The task is to find, among 12 crystals that contain antimony, one whose density is 5.48 g/cm³ within 0.10 g/cm³. The density comes from r2SCAN calculations in VASP, run for one candidate at a time.

Every candidate has a known mean atomic mass, shown in the following table.

\begin{tabular}{lrr}
\hline
candidate & structure & mean atomic mass (u) \\
\hline
AlGa3SbAs3 & R3m & 72.8 \\
In4SbAs3 & P-43m & 100.7 \\
GaInSbP & P4mm & 84.3 \\
Al3SbAsN & P3m1 & 48.6 \\
AgSbTe2 & P4\_2/mmc & 121.2 \\
AuSbTeSe & R3m & 131.3 \\
LaPd2Sb2 & P4/nmm & 119.1 \\
Ti3Sb & Pm-3n & 66.3 \\
Cu2Sb & P4/nmm & 83.0 \\
AlGaInBiSb4 & I-4 & 113.4 \\
In4SbP3 & P-43m & 84.2 \\
PtSb2 & Pa-3 & 146.2 \\
\hline
\end{tabular}

In earlier results for crystals that contain antimony, the mean atomic mass and the density mostly rise together. A higher mean atomic mass therefore points to a higher density, and that guides the choice. Starting with AgSbTe2, the calculated density is 7.18 g/cm³. Too high. The next candidate is In4SbAs3, whose mean atomic mass is lower at 100.7 u, and it gives 5.54 g/cm³. The value is acceptably close to 5.48 g/cm³, which makes this crystal the answer.